This search goes through 11 crystals of space group P4/mmm that contain palladium until one reaches an elastic constant C11 of 149.73 GPa within 5.00 GPa. Calculations use SevenNet-0 in SevenNet, one candidate at a time. The volume per atom of each candidate is known from earlier calculations:

```
candidate,volume per atom (Å³)
Al2PdRu,13.97
Mn2FePd9,15.09
TiPd,15.77
AlAuPd6,15.64
Fe2CoPd,12.75
CdPd,17.60
Ba2HgPdO4,20.31
Co6PdPt,12.11
MnPd,15.28
Zn2PdPt,14.62
PdPt,15.56
```

For crystals of space group P4/mmm that contain palladium, earlier results link a larger volume per atom to a lower elastic constant C11 in most cases. This trend guides which candidate is tried next. The search begins with Al2PdRu, whose elastic constant C11 is 255.18 GPa. The result is above the target. We move to a larger volume per atom and try CdPd (17.60 Å³), which gives 125.60 GPa. The value falls short. TiPd, with a smaller volume per atom of 15.77 Å³, is tried next and gives 144.95 GPa. With this result, the sought crystal is found and the search is complete.